At which biaxial strain in the (001) plane does the mean nearest-neighbour distance of Pb3Se2S (Immm) reach 3.0600 Å, within 0.0010 Å? We answer this with SevenNet-0 calculations in SevenNet 0.13.0. Keep in mind that runs can be done at -1.2, 0, +1.2 and +2.4 % and nowhere in between.

We start at 0 % and get 3.0452 Å. The value is too low. Since stretching a crystal usually moves its atoms apart, the next setting to try is +2.4 %, which gives 3.0598 Å. That is close enough to the target of 3.0600 Å, and we are done after two runs.